Searching crystals of four elements for a target band gap

The task is to find, among 10 crystals of four elements, the one with a band gap of 1.30 eV within 0.10 eV. Calculations with revTPSS in VASP treat the candidates one by one. The geometries rest on a prior relaxation with PBEsol, a different method from the one used for the values.

The table below gives the known mean atomic mass for all candidates.

| candidate | structure | mean atomic mass (u) |
|---|---|---|
| BaHfAl6Ni4 | P6/mmm | 59.37 |
| Si4Ge6SnPb | P1 | 72.84 |
| HfGeSn2O8 | P-4m2 | 51.38 |
| La2Al3Ga3Pd4 | P6/mmm | 82.80 |
| Sr2ZrSnO6 | Pmm2 | 48.12 |
| Ca2ZrTiO6 | R3m | 31.52 |
| Ga2InAsP2 | Imm2 | 65.19 |
| TaPb2BiO6 | P4/mmm | 90.03 |
| HfRuMoN3 | I4mm | 69.59 |
| AlGaIn2P4 | Pm | 56.28 |

For crystals of four elements, earlier results link a higher mean atomic mass to a smaller band gap in most cases. The choice of the next candidate follows this trend.

1. TaPb2BiO6 comes first and gives 0.00 eV.
2. The value is too low, so Si4Ge6SnPb, with a lower mean atomic mass of 72.84 u, comes next and gives 0.00 eV.
3. That is too low, so the next candidate has a lower mean atomic mass: AlGaIn2P4, with a mean atomic mass of 56.28 u. It gives 1.31 eV.

The crystal therefore fits the target, which ends the search.